## Searching point defects in crystals that contain oxygen for a chosen substitution energy

Which of 13 point defects in crystals that contain oxygen has a substitution energy of 1.2 eV, within 0.3 eV? We calculate the substitution energy with PBE in VASP 6.6.1, one candidate at a time. The change in volume per atom of each candidate is known from earlier calculations and is listed below.

| candidate | crystal structure | defect | change in volume (%) |
|---|---|---|---|
| Zr3HfO8 | Amm2 | Sc-doped, cell of 24 atoms | -0.1 |
| MgO | R-3m | P-doped, −2.4% biaxial strain in the (111) plane, cell of 32 atoms | 3.8 |
| CaCu2O3 | Pmmn | Li-doped, cell of 24 atoms | -1.0 |
| BaTaO3 | cubic perovskite | Lu-doped, cell of 40 atoms | -0.2 |
| ScTa2AlO8 | Imm2 | N-doped, cell of 36 atoms | 0.5 |
| ScAl2InO6 | R3 | Cd-doped, cell of 40 atoms | 4.9 |
| CsOs2O6 | Fd-3m | Sr-doped, cell of 36 atoms | -1.8 |
| SnSe2O6 | Pa-3 | In-doped, cell of 36 atoms | 1.7 |
| TiFeO3 | R3c | Pb-doped, cell of 40 atoms | 4.7 |
| AlInCdO4 | Imma | Tl-doped, cell of 28 atoms | 1.5 |
| ScAlMgO4 | R3m | Ti-doped, +0.5% biaxial strain in the (0001) plane, cell of 28 atoms | 1.3 |
| HfSnO4 | Cmmm | Bi-doped, +1.6% biaxial strain in the (100) plane, cell of 24 atoms | 1.5 |
| LiTaO3 | R3c | Hg-doped, cell of 40 atoms | 4.9 |

Earlier results for point defects in crystals that contain oxygen show that those with a larger change in volume per atom mostly have a higher substitution energy. We use this to guide the choice of the next candidate.

First, we calculate Li-doped CaCu2O3. The result is -2.1 eV. Since the result is below the target, we look for a larger change in volume per atom. Ti-doped ScAlMgO4, at 1.3 %, gives 1.3 eV. This crystal is the one we were looking for, so the search ends after two runs.